Calculations with PET-MAD-S 1.6, run in UPET 0.3.1, are used to locate the share of Ga replaced by Al at which the longitudinal speed of sound of Ga6SbAs3P2 (Cm) comes to 5.2 km/s, with a tolerance of 0.1 km/s. Calculations are available at 33.3, 50, 83.3 and 100 % and at no other settings.

At 83.3 %, the starting point, the result is 5.7 km/s. With only one value, and that one above the target, the direction of the next step is not yet known. A run at 50 % is therefore added, giving 5.4 km/s. Drawing a straight line through the two latest points, one expects the target at roughly 28 %. At 33.3 %, the nearest setting available, the calculation gives 5.2 km/s. The target of 5.2 km/s is thereby met within the tolerance, after three runs in all.

Gathered here, in the order of their execution, are all the runs described in this section.

```
share replaced (%)  longitudinal speed of sound (km/s)
83.3                                               5.7
50                                                 5.4
33.3                                               5.2
```